### A wanted density and where to find it among crystals that contain zinc

Our task is to find, among 14 crystals that contain zinc, a crystal with a density of 4.10 g/cm³, within 0.20 g/cm³. Each candidate is calculated in turn with PBE, using the unnamed code. The table below lists the mean atomic mass of every candidate, which is known in advance.

| candidate | mean atomic mass (u) |
|---|---|
| Zr3ZnN2 (P-62m) | 61 |
| Zn2Pb (P-3m1) | 113 |
| Zn5O (P4/mmm) | 57 |
| Zn4W (P4/mmm) | 89 |
| ZnS7 (P2) | 36 |
| Zn2CdTe3 (P6/mmm) | 104 |
| Zn2BeO3 (I4/mmm) | 31 |
| ZnC (rock salt) | 39 |
| Zn3SeS2 (P6_3mc) | 57 |
| Zn2Cd3Se5 (I-4m2) | 86 |
| Rb2ZnPdC6N6 (Fm-3m) | 31 |
| Zn2Si3N3 (P-3m1) | 32 |
| Zn3BeSe4 (P-43m) | 65 |
| Zn5BiO (F-43m) | 79 |

Among crystals that contain zinc, a higher mean atomic mass has mostly gone together with a higher density in earlier results. We use this trend to decide which candidate to try next.

The search opens with ZnC, whose calculated density is 6.08 g/cm³. As the last result is too high, we pick Zn2BeO3, whose mean atomic mass of 31 u is lower, and find 4.14 g/cm³. The result lies close enough to the target of 4.10 g/cm³, and this crystal is therefore the one sought.